The maximum gap near the Fermi level of indium-doped crystals: locating a target value

Which of the 10 indium-doped crystals has a maximum gap near the Fermi level of 1.1 eV? A result within 0.1 eV is accepted, and the maximum gap near the Fermi level is obtained for each candidate separately from r2SCAN calculations in the unnamed plane-wave code.

For each candidate, the distance to the site's neighbours has been calculated previously. These values are collected in the table.

| candidate | crystal structure | defect | mean distance to neighbours (Å) |
|---|---|---|---|
| SrTiO3 | cubic perovskite | In-doped, cell of 40 atoms | 2.77 |
| Sr3Ti2O7 | I4/mmm | In-doped, cell of 48 atoms | 2.09 |
| SiGe | P1 | In-doped, cell of 48 atoms | 2.55 |
| Mg2SiSnO6 | R3 | In-doped, cell of 40 atoms | 2.13 |
| Mg2SiO4 | spinel | In-doped, cell of 56 atoms | 2.26 |
| HfSnO4 | P-42_1m | In-doped, cell of 24 atoms | 2.15 |
| Pb3TeSeS | P3m1 | In-doped, cell of 24 atoms | 2.99 |
| Ga2HgS4 | I-4 | In-doped, cell of 35 atoms | 2.57 |
| Ga5As4P | Cm | In-doped, cell of 30 atoms | 2.59 |
| BP | zinc blende | In-doped, cell of 54 atoms | 2.31 |

Earlier results for indium-doped crystals show a tendency for a larger distance to the site's neighbours to go with a smaller maximum gap near the Fermi level, and this tendency guides the search. In-doped SiGe is calculated first. The result is 0.5 eV. As the result is too low, In-doped BP is taken next, its distance to the site's neighbours of 2.31 Å being smaller. The calculation gives 1.1 eV. This crystal meets the target within the tolerance, and no further candidates are examined after two runs.